Target: a density of 3.49 g/cm³ for SrAl4 (I4/mmm), within 0.10 g/cm³. Setting varied: share of Al replaced by Ga. Method: PBE in GPAW. For this question, the choice is limited to 0, 25, 50, 75 and 100 %, since those are the only settings at which runs are possible.

A first calculation at 100 % returns 5.52 g/cm³.

Starting from an extreme setting, the first result was too high. Settings on that side are exhausted by definition, so we move inward to 75 %. The result there is 4.91 g/cm³.

The last two runs suggest, by a straight line, a setting of about 17 %. At 25 %, the closest available, the result is 3.52 g/cm³.

This is acceptably close to the target of 3.49 g/cm³, so the search is complete.